**Finding the pressure that gives Ca2AuN (Heusler) a chosen volume per atom**

The aim is to set the pressure so that Ca2AuN (Heusler) reaches a volume per atom of 18.9 Å³, to within 0.1 Å³. Calculations with r2SCAN in GPAW are used for this. Calculations can be run at 0, 2.5, 5, 7.5 and 10 GPa, and at no other setting.

To begin, we take 10 GPa. This yields 17.0 Å³. So far the value is too low. Since pressure lowers the volume per atom, the search moves to 5 GPa. The result is 17.8 Å³. A linear estimate from the last two points puts the target near −1.9 GPa. We run at 0 GPa, the closest setting on offer, and get 19.0 Å³. The target is met, so the search finishes.